The aim of this search is to find the pressure at which the minimum direct gap of WMo3Se2S6 (Cm) reaches 1.901 eV, within 0.006 eV. Each setting is checked by a calculation with HSE06@PBE in GPAW 26.7.0. The geometries entering the workflow had already been relaxed using r2SCAN+D3(BJ), not the method of the property calculations. No runs can be made between the listed settings, which are 0, 1.5, 3 and 6 GPa.

The first run, at 0 GPa, gives 1.993 eV. With the starting setting at the edge of what is available and its result above the target, the search can only proceed in one direction. It moves to 3 GPa, where the calculation returns 1.904 eV. The result is within the tolerance, so the workflow accepts it and stops the search.